At which pressure does Na2O (antifluorite) attain an entropy at 298 K of 22.8 J/(K·mol of atoms), within 0.2 J/(K·mol of atoms)? The question was addressed by a series of PET-OMAD-S calculations in UPET. The runs are restricted to the settings 0, 2.5, 5 and 7.5 GPa.

The first setting tested was 0 GPa, giving 25.7 J/(K·mol of atoms).

A value that was too high was obtained with the first run, which used an extreme setting. Settings on one side only are left to be tried. 5 GPa was run next and yielded 22.8 J/(K·mol of atoms).

This lies within the tolerance, and the search was completed.